The target is a mean nearest-neighbour distance of 2.30 Å, within 0.02 Å, among 10 crystals of space group P3m1. Calculations with PBE+D3(BJ) in CP2K 2026.2 were done for one candidate at a time. The mean atomic mass of each candidate is already known and is listed in the table below.

\begin{tabular}{lr}
\hline
candidate & mean atomic mass (u) \\
\hline
Cu2PI & 71.2 \\
InAlSb2 & 96.3 \\
Cu6Te2Se3S & 75.5 \\
InCuO2 & 52.6 \\
AlAgS2 & 49.7 \\
Ge3Sn & 84.1 \\
AlGa2N3 & 34.7 \\
Al2GaP3 & 36.1 \\
In2CS & 68.4 \\
In4Sb3As & 112.4 \\
\hline
\end{tabular}

In earlier results for crystals of space group P3m1, the mean atomic mass and the mean nearest-neighbour distance mostly rise together, with a higher mean atomic mass going with a larger mean nearest-neighbour distance, and this guided the choice.

The first candidate is AlGa2N3, and its mean nearest-neighbour distance comes out as 1.92 Å. Since the result is too low, I moved to Cu6Te2Se3S, whose mean atomic mass is higher at 75.5 u, and this gives 2.40 Å. The last two results give a linear estimate of about 67.0 u for the mean atomic mass. Among those left, In2CS comes nearest at 68.4 u, and its result is 2.29 Å. This is within the tolerance, so this crystal is the one that was being looked for.